Among 10 crystals that contain strontium, the workflow searches for one with a degree of spin polarisation near the Fermi level of 85 % within 3 %. The degree of spin polarisation near the Fermi level is obtained from rSCAN calculations in VASP 6.6.1, one candidate at a time. The crystal structures used here were relaxed beforehand with PBEsol.

The following table gives the mean atomic mass of every candidate, which is known in advance.

\begin{tabular}{lr}
\hline
candidate & mean atomic mass (u) \\
\hline
RbSrFe4As4 (C2/m) & 70 \\
SrVO3 (cubic perovskite) & 37 \\
SrRu2PbO6 (Fm-3m) & 59 \\
Sr2CdMoS6 (I4/m) & 58 \\
SrFePt (Imma) & 113 \\
Sr2ZrOsO6 (P4/mmm) & 55 \\
SrMn2PbO6 (Fm-3m) & 50 \\
Sr2ZrRuO6 (P4/mmm) & 46 \\
CsSrFe4As4 (C2/m) & 74 \\
BaSrRu2O6 (Fm-3m) & 52 \\
\hline
\end{tabular}

Among crystals that contain strontium, a higher mean atomic mass has mostly gone with a lower degree of spin polarisation near the Fermi level in earlier results. This trend guides the choice of candidates.

1. The first calculation is for SrFePt. Its degree of spin polarisation near the Fermi level comes out as 54 %.
2. To bring the value up, the next candidate should have a lower mean atomic mass. The choice is CsSrFe4As4, at 74 u, which gives 3 %.
3. The value for CsSrFe4As4 went in the wrong direction, despite what the mean atomic mass suggested. The mean atomic mass alone does not fix the result, so the search carries on. To bring the value up, the next candidate should have a lower mean atomic mass. The choice is SrVO3, at 37 u, which gives 83 %.

With 83 %, SrVO3 meets the target, and no further candidates need to be calculated.